Search over biaxial strain in the (0001) plane for HfMoN2 (P-6m2). Goal: in-plane stress = -10.5 GPa within 1.0 GPa. Runs: PBE, VASP. Runs are available only at -2, -1, +1 and +2 %.

At +2 %: 9.3 GPa. Value so far is too high. Since more stretching needs more tensile stress, the next setting is -1 %, which gives -4.9 GPa. Estimate by straight line: -2.2 %. Next run at -2 %: -9.9 GPa. This is within the tolerance around the target of -10.5 GPa, so the search ends here after three runs.